**Matching of a target band gap within a set of crystals of three elements**

The task is to identify which of 11 crystals of three elements has a band gap of 4.91 eV within 0.20 eV. Candidates are calculated one after another with PBE, using Quantum ESPRESSO 7.5. The geometries were not relaxed in these calculations but had been optimized earlier with PBEsol.

For all candidates, the mean atomic mass is available beforehand. The values are listed below.

| candidate | structure | mean atomic mass (u) |
|---|---|---|
| Zr3HfO8 | Amm2 | 48 |
| NbVO4 | I4_1md | 35 |
| GaIn2N3 | Cm | 57 |
| GaAlAs2 | P-4m2 | 62 |
| Mg3CdF8 | Cmmm | 28 |
| RbLaS2 | R-3m | 72 |
| ZrTiO4 | Pmn2_1 | 34 |
| Bi2P2Se3 | R-3m | 102 |
| CaTi2Pb2 | P4/nmm | 110 |
| Ti3Al4Mo3 | Amm2 | 54 |
| NbAlO4 | C2/m | 31 |

The choice of the next candidate was guided by earlier results for crystals of three elements, according to which the band gap mostly falls as the mean atomic mass rises.

1. The first candidate is GaIn2N3, for which a band gap of 0.19 eV is obtained.
2. Since the value is too low, the search moves to a lower mean atomic mass. For Mg3CdF8, with 28 u, 4.96 eV is obtained.

This crystal is thus the one sought, and no further candidates were calculated. In total, two runs were made.